Picking a crystal by its longitudinal speed of sound among crystals of space group P3m1

The goal: among 14 crystals of space group P3m1, find a longitudinal speed of sound of 5.156 km/s. Within 0.200 km/s is fine. The longitudinal speed of sound comes from PBEsol, run in the unnamed plane-wave code, candidate by candidate. We already know the mean nearest-neighbour distance of each candidate from earlier calculations. Here they are.

```json
[
  {"candidate": "Hf2NbCN2", "mean nearest-neighbour distance (Å)": 2.2215},
  {"candidate": "AlCuAgIr", "mean nearest-neighbour distance (Å)": 2.5626},
  {"candidate": "Si3Ge3Sn2", "mean nearest-neighbour distance (Å)": 2.4653},
  {"candidate": "ZrNb2CN2", "mean nearest-neighbour distance (Å)": 2.2143},
  {"candidate": "Zn4TeSe3", "mean nearest-neighbour distance (Å)": 2.4606},
  {"candidate": "Si7Ge5", "mean nearest-neighbour distance (Å)": 2.3819},
  {"candidate": "ZnCdO2", "mean nearest-neighbour distance (Å)": 2.0270},
  {"candidate": "Al6SbAs5", "mean nearest-neighbour distance (Å)": 2.4700},
  {"candidate": "Ti3AlN4", "mean nearest-neighbour distance (Å)": 1.9330},
  {"candidate": "Al2RhIr", "mean nearest-neighbour distance (Å)": 2.4961},
  {"candidate": "GaAlN2", "mean nearest-neighbour distance (Å)": 1.9089},
  {"candidate": "Zr2NbCN2", "mean nearest-neighbour distance (Å)": 2.2449},
  {"candidate": "Si3Sn", "mean nearest-neighbour distance (Å)": 2.4157},
  {"candidate": "Zn2CdHgS4", "mean nearest-neighbour distance (Å)": 2.3893}
]
```

Here is a useful trend. Among crystals of space group P3m1, when the mean nearest-neighbour distance is larger, the longitudinal speed of sound is mostly lower. Earlier results show this. We follow it. We start with GaAlN2. Its longitudinal speed of sound comes out at 8.534 km/s. That's above the target. We go for a larger mean nearest-neighbour distance: Si7Ge5, with 2.3819 Å. Result: 6.609 km/s. The value is too high, so we move to a larger mean nearest-neighbour distance. We take Al2RhIr (2.4961 Å) and get 5.095 km/s. This crystal fits. The search ends here.